### Choice of pressure for a target mean nearest-neighbour distance of BaHf2PbO6 (P4/mmm)

Target: a mean nearest-neighbour distance of 2.220 Å for BaHf2PbO6 (P4/mmm), within 0.002 Å. The pressure is varied, and each run is calculated with PBEsol in the unnamed plane-wave code. Calculations are available only at 0, 2.5, 5 and 7.5 GPa.

The first run, at 0 GPa, gives 2.236 Å. The result so far is too high. The search continues on the side indicated by the fact that pressure usually brings the atoms closer together, with 5 GPa giving 2.216 Å. The target lies between the results at 0 GPa and 5 GPa, so 2.5 GPa is tried next. It gives 2.226 Å. With the target of 2.220 Å falling between the results for the neighbouring settings 2.5 GPa and 5 GPa, and neither within tolerance, the search ends without a match. The best available setting is 5 GPa, giving 2.216 Å. The target would be reached at about 4.0 GPa on a straight line between the two.